Selecting from crystals that contain selenium by density

Which of 9 crystals that contain selenium has a density of 5.95 g/cm³, within 0.05 g/cm³? The density is calculated for one candidate at a time with r2SCAN in GPAW 26.7.0.

For each candidate, the table gives the known mean atomic mass.

| candidate | mean atomic mass (u) |
|---|---|
| SnPb2Se3 (I4/mmm) | 128.34 |
| InTlSe2 (I4/mcm) | 119.29 |
| GaInSe2 (R-3m) | 85.62 |
| Mg3ZnTe2Se2 (Cmmm) | 68.93 |
| Sn6Te2SeS3 (C2/m) | 95.22 |
| InAgSe2 (R3m) | 95.16 |
| CuBSe2 (I-42d) | 58.07 |
| TeSe3 (P4/mmm) | 91.13 |
| CuSe (Cmcm) | 71.26 |

Guiding the choice is a trend seen in earlier results for crystals that contain selenium: a higher mean atomic mass mostly goes with a higher density. The first candidate is InTlSe2, with a density of 6.92 g/cm³. With the value above the target, TeSe3 is tried next for its lower mean atomic mass of 91.13 u. The result is 6.12 g/cm³. A straight line through the last two results puts the target at a mean atomic mass of about 85.15 u. Of the candidates left, GaInSe2 comes nearest (85.62 u), and it gives 6.04 g/cm³. Linear estimate from the last two results: a mean atomic mass of about 79.42 u. Nearest among those left is CuSe with 71.26 u. Its result is 5.98 g/cm³. Since the result falls within the tolerance of the target, this crystal is the answer and the search ends.